The question was at which biaxial strain in the (11-20) plane BaCd2P2 (P-3m1) would have a band gap of 1.91 eV, to within 0.01 eV. Calculations with PBE0 in PySCF 2.15.1 were used to answer it. All crystals had first been relaxed with PBE, and these structures were then used for the calculations. Runs were possible only at the settings -0.5, 0, +0.5 and +1 %, so the calculations were limited to these values.

I started at +0.5 %, which gave 1.86 eV. The value was below the target. Since one run could not show the direction, a second run was made at +1 %, which gave 1.81 eV. A linear estimate based on the last two runs gave about 0.00 %. The run at the nearest available setting, 0 %, gave 1.91 eV. The result was within the tolerance, and the search ended here after three runs.